Calculations with PBE in VASP are performed on one candidate at a time to find which of 12 crystals of space group R-3c has a static permittivity of 11.0, within 0.5. As a starting point, the minimum direct gap of each candidate, as determined in earlier calculations, is shown below.

```
candidate  minimum direct gap (eV)
Sr4PdO6                       1.57
CdSiO3                        2.40
CaSiO3                        3.76
AlBO3                         5.93
NaNO3                         3.25
ScF3                          6.10
LuBO3                         5.33
Al2O3                         5.85
AlCl3                         3.20
Sr3CaPtO6                     2.30
CdCO3                         3.58
Al2S3                         2.72
```

The choice of candidates was guided by earlier results for crystals of space group R-3c, according to which those with a larger minimum direct gap mostly show a lower static permittivity.

1. The first crystal examined is CaSiO3, and its static permittivity is 21.3.
2. This result is too high, so a crystal with a larger minimum direct gap is taken next: AlBO3, with a minimum direct gap of 5.93 eV. It gives 8.8.
3. Linear estimation based on the previous two results points to a minimum direct gap of about 5.55 eV. Accordingly, LuBO3, with 5.33 eV, is calculated next, giving 12.3.
4. The last two results, joined by a straight line, indicate a minimum direct gap of approximately 5.55 eV. The candidate closest to this, Al2O3 (5.85 eV), gives 10.8.

This crystal meets the target within the tolerance and is thus the one being looked for.